# Matching a required product of resistivity and mean free path within a set of crystals of two elements

Among 10 crystals of two elements, the search looks for one with a product of resistivity and mean free path of 8.970 ×10⁻¹⁶ Ω m², within 0.200 ×10⁻¹⁶ Ω m². Each candidate is calculated separately with PBEsol in FLEUR MaX-R8.1. The crystal structures were relaxed beforehand with a different method, r2SCAN. Earlier calculations give the Fermi velocity of each candidate, listed below.

```
candidate  structure  mean Fermi velocity (×10⁵ m/s)
LiPd       CsCl type                           7.317
VRe        CsCl type                           5.269
AlPd       CsCl type                           9.740
IrRu         WC type                           5.489
AgPd         WC type                           6.555
PdPt          P4/mmm                           3.252
PtRu         WC type                           3.559
CuAg         WC type                          10.971
VW         CsCl type                           5.790
RhRu         WC type                           4.573
```

The choice of candidate follows a trend from earlier results for crystals of two elements: where the Fermi velocity is higher, the product of resistivity and mean free path is mostly larger as well.

First calculated is PtRu. Its product of resistivity and mean free path comes out as 5.190 ×10⁻¹⁶ Ω m². To raise the result, the search moves to a higher Fermi velocity, choosing LiPd (7.317 ×10⁵ m/s). Its result is 9.186 ×10⁻¹⁶ Ω m². A straight line through the last two results puts the target at a Fermi velocity of about 7.114 ×10⁵ m/s. Of the remaining candidates, AgPd comes nearest, at 6.555 ×10⁵ m/s, and gives 9.095 ×10⁻¹⁶ Ω m². This crystal is the one that was looked for, and the search ends after three runs.